# Data on Al2AsP (R3m): strain along [1-100] under uniaxial stress and the resulting band gap

The aim is to find the strain along [1-100] under uniaxial stress at which the band gap of Al2AsP (R3m) reaches 1.14 eV, to within 0.01 eV. The band gap is calculated with PBEsol in VASP. Calculations are available only at the following settings: -1.5, -1, -0.5 and 0 %.

A first calculation at -1.5 % gives 1.08 eV.

The search proceeds to -0.5 % and obtains 1.19 eV. This follows from the first run, made at the edge of the range, having returned too low a value, which left only one side to explore.

On a straight line through the two latest runs, the target falls at about -0.95 %. At -1 %, the nearest setting, the value is 1.14 eV.

The result agrees with the target of 1.14 eV within the tolerance, so the search stops here.

For reference, the runs described above are tabulated here in the order in which they were performed.

```
strain (%)  band gap (eV)
-1.5                 1.08
-0.5                 1.19
-1                   1.14
```